Question: what biaxial strain in the (100) plane gives ZnSiO3 (Ibam) a band gap of 3.61 eV, within 0.01 eV? Runs at several settings with PBE in CP2K answer it. Structural relaxation was done first, with PBEsol, and the calculations here were run on the resulting structures. Possible runs are restricted to the settings -2, -1, 0, +1 and +2 %.

A first calculation at +2 % gives 3.42 eV. First run: extreme setting, value too low. Only the settings on one side remain, so +1 % comes next. Result: 3.47 eV.

A linear estimate through the two latest runs points to about −1.8 %. Taking the nearest setting, −2 %, we obtain 3.69 eV. The linear estimate from the last two runs is about −0.9 %. The nearest setting that can be used is −1 %. It gives 3.61 eV. The run at −1 % gives 3.61 eV, close enough to 3.61 eV. The search is finished after four runs.

All runs from this search are collected below in the order they were carried out.

```
strain (%)  band gap (eV)
2                    3.42
1                    3.47
−2                   3.69
−1                   3.61
```